**Ga2InBN4 (Cm): adjusting the pressure to reach a set band gap**

The task in this exercise is to find the pressure that brings the band gap of Ga2InBN4 (Cm) to 1.765 eV, to within 0.008 eV, using LAK as implemented in VASP 6.6.1. Structural relaxation was not part of these runs: it had been done before with PBEsol. Calculations are available only at the following settings: 0, 5, 10 and 20 GPa.

The first run, at 10 GPa, gives 1.812 eV.

One run cannot show whether to increase or decrease the setting, and the value is too high. At 0 GPa we obtain 1.707 eV.

Next, a straight line through the two latest points suggests about 5.5 GPa. The nearest available choice, 5 GPa, yields 1.766 eV.

Here the result meets the target within the tolerance, and the search is complete after three runs.